Density of Sc4InN5 (R-3m) as a function of biaxial strain in the (0001) plane

The task is to determine the biaxial strain in the (0001) plane at which the density of Sc4InN5 (R-3m) reaches 5.567 g/cm³, within 0.020 g/cm³. This is addressed by calculations with PBEsol in Quantum ESPRESSO. Calculations are available only at the following settings: -3, -1.5, 0, +1.5 and +3 %.

The starting point is 0 %. The result there is 5.306 g/cm³. With the result too low, the next setting is chosen on the side indicated by physics: stretching a crystal usually lowers its density. The run at -1.5 % returns 5.428 g/cm³. The linear estimate based on the last two runs is approximately -3.2 %. The closest setting that can be used is -3 %, and it yields 5.555 g/cm³. This satisfies the tolerance, and the search is concluded.

All runs discussed in the preceding text are summarized in the table below, in order of execution.

```json
[
  {"strain (%)": 0, "density (g/cm³)": 5.306},
  {"strain (%)": -1.5, "density (g/cm³)": 5.428},
  {"strain (%)": -3, "density (g/cm³)": 5.555}
]
```